This section describes a search among 14 crystals of three elements for a density of 4.16 g/cm³ (tolerance 0.10 g/cm³). Candidates were calculated sequentially with PBE in VASP. The table below lists the candidates together with their mean atomic mass, which is known in advance.

| candidate | structure | mean atomic mass (u) |
|---|---|---|
| MoTeS4 | P6/mmm | 58.63 |
| Rb3NaO2 | P1 | 51.90 |
| K3BaF5 | P-62m | 38.85 |
| Al3GaSb4 | Pmm2 | 79.71 |
| AlB2As3 | I4/mmm | 45.56 |
| CaZrN | P4/mmm | 48.44 |
| Mg3PtCl | Pm-3m | 60.69 |
| VAuSe3 | cubic perovskite | 96.97 |
| Mg6ZrN | Pm-3 | 31.38 |
| Ga4As3N | P4/mmm | 64.71 |
| SrLiBr3 | Pm | 66.85 |
| BiAsS | P4/mmm | 105.32 |
| WBrF4 | F-43m | 56.62 |
| ZnBe2Te5 | P3m1 | 90.18 |

Earlier results for crystals of three elements show that those with a higher mean atomic mass mostly have a higher density, and this trend was used to guide the choice of candidates.

The first calculation, for VAuSe3, yields a density of 6.28 g/cm³.

Being above the target, this result points to a lower mean atomic mass. SrLiBr3, with 66.85 u, was therefore calculated next and gives 3.55 g/cm³.

From the last two results, a linear estimate gives a mean atomic mass of approximately 73.58 u. Among the candidates not yet calculated, Al3GaSb4 (79.71 u) is nearest, and its value is 4.38 g/cm³.

After three runs, the search was stopped without a match. On the basis of the results obtained and the rule used to guide the search, the crystal sought should have a mean atomic mass between 66.85 u and 79.71 u, but none of the untried candidates falls within this range. The closest value found was that of Al3GaSb4, at 4.38 g/cm³.